**Which pressure gives Na8Ti3SnO12 (C2) the required band gap**

The task is to find the pressure at which the band gap of Na8Ti3SnO12 (C2) reaches 4.49 eV, within 0.01 eV. HSE03 calculations in the unnamed code provide the answer. A prior PBEsol relaxation fixes the structures used here. The setup permits calculations at 0, 2, 4 and 8 GPa and at no other settings.

At 0 GPa, the first run yields 4.42 eV. The search opens at the extreme end of the range, and the result there is too low. That leaves settings on one side only. We run 4 GPa next and obtain 4.54 eV. From the last two runs, a linear estimate gives about 2.3 GPa. The closest setting is 2 GPa, and it gives 4.49 eV. That result meets the tolerance, and the search ends after three runs.

For reference, the table lists each run described above in order of execution.

| pressure (GPa) | band gap (eV) |
|---|---|
| 0 | 4.42 |
| 4 | 4.54 |
| 2 | 4.49 |